This section seeks the share of Hg replaced by Mg that brings the density of HgTe (zinc blende) to 6.85 g/cm³, within 0.20 g/cm³. The calculations are done with PBEsol in Quantum ESPRESSO 7.5. Within this work, runs are possible at 0, 25, 50, 75 and 100 % and at no other settings.

At 75 %, the first run yields 4.83 g/cm³. Since the value is too low and one run alone cannot show the direction, a second run follows at 100 %, giving 3.78 g/cm³. Linear estimation from the last two runs gives about 27 %. Of the available settings, 25 % lies nearest, and it yields 6.85 g/cm³. This is within the tolerance, so the search ends here.